Finding the pressure that gives CaSi2 (R-3m) a chosen density

For CaSi2 (R-3m), we look for the pressure at which the density comes to 2.513 g/cm³, within 0.007 g/cm³. Each run is a calculation with r2SCAN in the unnamed plane-wave code. Calculations are available only at the following settings: 0, 1, 2 and 4 GPa.

At 1 GPa, the first calculation gives 2.412 g/cm³. The value so far is too low. Since pressure raises the density, the next setting should lie on the side this indicates, so we try 2 GPa. It gives 2.446 g/cm³. If we draw a straight line through the last two results, it meets the target near 4.0 GPa. We run at 4 GPa, the closest setting available, and obtain 2.509 g/cm³. This is within the tolerance of the target, so the search ends here.